GaAs (zinc blende): finding the pressure that gives the wanted phonon-limited hole mobility at 300 K

For GaAs (zinc blende), which pressure gives a phonon-limited hole mobility at 300 K of 429.14 cm²/(V s)? A result within 6.00 cm²/(V s) counts. We find out with PBEsol in Quantum ESPRESSO 7.5. For the mobility, the bands were fitted to HSE06 in VASP, and the electron–phonon couplings come from a GGA in Quantum ESPRESSO. Pick from 0, 1.5, 3 and 6 GPa. Those are the only settings we can run.

We start at 0 GPa. The result is 402.28 cm²/(V s). Since the first setting was at the end of the list and gave a value that is too low, the remaining settings all lie on one side. We take 3 GPa. The result is 465.06 cm²/(V s). From the last two runs, a linear estimate puts the target at about 1.3 GPa. We take 1.5 GPa, the closest available. It gives 430.61 cm²/(V s). This is close enough to the target of 429.14 cm²/(V s), and we stop after three runs.